Which of 14 crystals with the rock-salt structure has a lattice parameter a of 5.07 Å, within 0.07 Å, is examined here with LAK in VASP 6.6.1, the lattice parameter a being calculated for one candidate at a time.

The mean atomic mass is already known for each candidate and is listed in the following table.

\begin{tabular}{lr}
\hline
candidate & mean atomic mass (u) \\
\hline
ZrO & 53.6 \\
KI & 83.0 \\
GaAs & 72.3 \\
LiCl & 21.2 \\
YS & 60.5 \\
ZrC & 51.6 \\
SbSe & 100.4 \\
SnSe & 98.8 \\
InTe & 121.2 \\
ZrN & 52.6 \\
HfN & 96.2 \\
YSb & 105.3 \\
MgS & 28.2 \\
ZrS & 61.6 \\
\hline
\end{tabular}

Earlier results indicate that, within crystals with the rock-salt structure, the lattice parameter a mostly rises with the mean atomic mass: those with a higher mean atomic mass have a larger lattice parameter a. The search was directed on this basis.

The first candidate is KI, for which a lattice parameter a of 7.05 Å is obtained. The result lies above the target. Accordingly, MgS, whose mean atomic mass of 28.2 u is lower, is calculated next and gives 5.21 Å. A straight-line estimate through the latest two results gives a mean atomic mass of about 24.0 u. Of the candidates not yet calculated, LiCl lies nearest, at 21.2 u, and yields 5.11 Å. This crystal is therefore the one that was sought, and the search was concluded after three runs.